The goal is to find the pressure that gives Al2GaSb2As (Imm2) a minimum optical phonon frequency of 62.73 cm⁻¹, within 0.50 cm⁻¹. Calculations with r2SCAN in VASP 6.6.1 are used for this. The calculations can only be done at 0, 1.5, 3, 4.5 and 6 GPa.

At 0 GPa, the first run gives 70.04 cm⁻¹. A value above the target at the end of the range leaves only one direction open. The run with 3 GPa comes next and gives 65.54 cm⁻¹. Following a straight line through the last two points, the target lies near 4.9 GPa. The next run is therefore at 4.5 GPa. It gives 63.07 cm⁻¹. This result is within the tolerance of the target. The search ends here.

The runs described so far are listed below. The first run is at the top.

```
pressure (GPa),min. optical phonon at Γ (cm⁻¹)
0,70.04
3,65.54
4.5,63.07
```